# Which of the sheets that contain bismuth comes closest to the target ionisation energy

Which of 9 sheets that contain bismuth has an ionisation energy of 5.11 eV, within 0.02 eV? To answer this, we calculated the ionisation energy of the candidates one at a time, with LDA in CP2K 2026.2. Before these calculations, the crystal structures had been relaxed with PBE+D3(BJ). As a starting point, the band gap of each candidate, obtained in earlier calculations, is given in the table below.

```
candidate                             form  band gap (eV)
Bi3SbTe6                      single layer           0.86
MnBi2Te4     parallel, Te over a deeper Te           0.52
BiSbTe2S                          2 layers           0.50
BiSb3Te6                          2 layers           0.42
BiSbTe2Se                         3 layers           0.31
BiSbTe3                           3 layers           0.34
Bi4Sb2Te9                         2 layers           0.47
Bi2Sb2Te3S3                   single layer           0.64
Bi2Sb4Te9                         2 layers           0.43
```

The selection was guided by the trend seen earlier for sheets that contain bismuth, in which a larger band gap mostly comes with a higher ionisation energy.

For BiSb3Te6, the first candidate, the ionisation energy turned out to be 5.00 eV.

With the value below the target, we moved to BiSbTe2S, whose band gap of 0.50 eV is larger, and found 5.16 eV.

Drawing a straight line through the two most recent results points to a band gap of roughly 0.48 eV. Among the candidates left, Bi4Sb2Te9 lies closest, at 0.47 eV, and its calculation returned 5.12 eV.

The search therefore stopped with this crystal as the one being looked for.